I go through 11 crystals that contain fluorine one by one, calculating the density with PBE in the unnamed code, until one is within 0.200 g/cm³ of 4.230 g/cm³.

Known mean atomic mass of each candidate:

<table>
<tr><th>candidate</th><th>mean atomic mass (u)</th></tr>
<tr><td>CaB3F4 (Im-3m)</td><td>19</td></tr>
<tr><td>Na2HF (P-6m2)</td><td>16</td></tr>
<tr><td>Si3F4 (P6/mmm)</td><td>23</td></tr>
<tr><td>CaPb2F6 (Immm)</td><td>63</td></tr>
<tr><td>KF (Amm2)</td><td>29</td></tr>
<tr><td>Ag3SF (Pm-3m)</td><td>75</td></tr>
<tr><td>CdAgF4 (P4/mmm)</td><td>49</td></tr>
<tr><td>WF2 (fluorite)</td><td>74</td></tr>
<tr><td>B2F (antifluorite)</td><td>14</td></tr>
<tr><td>YPbF3 (P6_3/mmc)</td><td>71</td></tr>
<tr><td>KMgF3 (cubic perovskite)</td><td>24</td></tr>
</table>

Among crystals that contain fluorine, a higher mean atomic mass has mostly gone with a higher density in earlier results, so I let the mean atomic mass guide my choice. I begin with Na2HF and get 2.017 g/cm³. Too low. I switch to a higher mean atomic mass, choosing KF at 29 u: 2.434 g/cm³. Since the value is too low, I pick CdAgF4, whose mean atomic mass is higher at 49 u. Result: 4.302 g/cm³. That is within tolerance: CdAgF4 gives 4.302 g/cm³. Total: three runs.